Using PBE+D3(BJ) in CP2K, we searched for the strain along [110] under uniaxial stress at which SiC (zinc blende) has a volume per atom of 10.07 Å³, within 0.02 Å³. Only -2, -1, 0, +1 and +2 % are available as settings for the runs.

The run at 0 % gives 10.23 Å³.

The current result is too high. Because stretching a crystal usually gives it more volume, the search moved to -2 %, which gave 10.08 Å³.

The search stops here, since the result matches 10.07 Å³ within the tolerance.